Which of the crystals that contain lithium has the wanted band gap

This search looks among 14 crystals that contain lithium for a band gap of 4.6 eV, within 0.1 eV, calculating one candidate at a time with HSE06@PBE in GPAW. PBEsol was used beforehand to relax the crystal structures.

The table lists the mean atomic mass of each candidate, which is already known.

| candidate | structure | mean atomic mass (u) |
|---|---|---|
| LiZnSb | half-Heusler | 64.7 |
| Li2PCN | I4mm | 14.2 |
| LiZnSb | P6_3mc | 64.7 |
| Na3Li3CdBr8 | C2/m | 56.1 |
| NaLiTa2O6 | P4/mmm | 48.8 |
| Li2Ga2S3O | Pc | 33.2 |
| NaLiCl2 | R-3m | 25.2 |
| LiPbBr3 | cubic perovskite | 90.8 |
| LiMgAs | Pnma | 35.4 |
| LiC | Immm | 9.5 |
| Li2ZnSnS4 | I-42m | 40.8 |
| Li2TaNbO6 | Pmm2 | 38.4 |
| Na2Li2SeO | R-3m | 25.8 |
| LiBeSb | P6_3mc | 45.9 |

Guiding the choice here is a trend from earlier results for crystals that contain lithium, in which a higher mean atomic mass mostly comes with a smaller band gap.

The search begins with LiBeSb, which gives 1.3 eV. Since the result is too low, LiC is chosen for its lower mean atomic mass (9.5 u). It gives 4.6 eV. This is within the tolerance of the target, so this crystal is the one sought.